The share of Y replaced by Bi is varied until the lattice parameter c of YCuO2 (R-3m) lies within 0.02 Å of 17.21 Å. The lattice parameter c is obtained with SevenNet-0+D3(BJ) in SevenNet 0.13.0. Only the settings 0, 33.3, 66.7 and 100 % are available for calculation.

A first calculation at 66.7 % gives 17.33 Å. Too high a value results. A second run at 100 % is made to find the direction and gives 17.46 Å. From a straight line through the last two results, the target lies at about 36 %. The next run is at 33.3 % and gives 17.22 Å. This result matches the target of 17.21 Å within the tolerance. The search ends here, after three runs.